Among 9 films that contain iodine, a crystal with a band gap of 0.442 eV, within 0.100 eV, is sought. The candidates are calculated individually with PBEsol in Quantum ESPRESSO 7.5. The mean nearest-neighbour distance of each candidate is known from earlier calculations and is listed below.

| candidate | crystal structure | film | mean nearest-neighbour distance (Å) |
|---|---|---|---|
| PtI2(010) | P2_1/c | 12.8 Å | 2.5766 |
| Rb2ICl(110) | P4/mmm | 5.8 Å | 3.3418 |
| Ca2IN(11-20) | R-3m | 5.6 Å | 2.5211 |
| Mg2AsI(11-20) | P3m1 | 6.2 Å | 2.6302 |
| BaSrI2F2(11-20) | R-3m | 6.4 Å | 2.8203 |
| Ni3Te4I2(10-10) | – | 10 Å, I at the surface | 2.5490 |
| Fe2AsI(11-20) | P-6m2 | 7.5 Å | 2.4074 |
| Cu5I2Cl3(110) | – | 9 Å, I at the surface | 2.3081 |
| KNa2I3(001) | – | 10 Å, Na at the surface | 3.2806 |

The selection is guided by a trend seen in earlier results for films that contain iodine: those with a larger mean nearest-neighbour distance tend to have a larger band gap.

The search starts with Ni3Te4I2(10-10), and the result is 0.000 eV. The last value being too low, Mg2AsI(11-20) follows, with a larger mean nearest-neighbour distance of 2.6302 Å. It returns 0.795 eV. On a linear estimate from the last two results, a mean nearest-neighbour distance of roughly 2.5941 Å is required. The nearest remaining candidate is PtI2(010), at 2.5766 Å, which yields 0.467 eV. This crystal therefore meets the requirement, and the search concludes after three runs.